**A screen of crystals of space group Pm-3m by density**

The aim is to find, among 10 crystals of space group Pm-3m, a crystal with a density of 12.53 g/cm³ within 0.40 g/cm³. Candidates are calculated one after another with HSE06 in VASP 6.6.1. Each candidate is listed here with its mean atomic mass, which needs no new calculation.

| candidate | mean atomic mass (u) |
|---|---|
| Sr3CdO4 | 55 |
| Ca3SiO | 33 |
| TiTa3C4 | 80 |
| CaCd3F8 | 44 |
| BaSr3O4 | 58 |
| Mg4SeO3 | 28 |
| Mg3AsN | 32 |
| Ca3GeO | 42 |
| Ta3WC4 | 97 |
| Ni3PtSi8 | 50 |

For crystals of space group Pm-3m, earlier results suggest that the mean atomic mass and the density tend to rise together. Candidates with a higher mean atomic mass are therefore expected to have a higher density.

1. For Sr3CdO4, the first candidate, the calculated density is 5.63 g/cm³.
2. The value falls short of the target, so the next choice is Ta3WC4, whose mean atomic mass is higher at 97 u. Its result is 14.90 g/cm³.
3. A linear estimate from the last two results places the target near a mean atomic mass of 86 u. The closest remaining candidate is TiTa3C4 (80 u), which yields 12.32 g/cm³.

The result is close enough to 12.53 g/cm³, so this crystal is the one the search was looking for.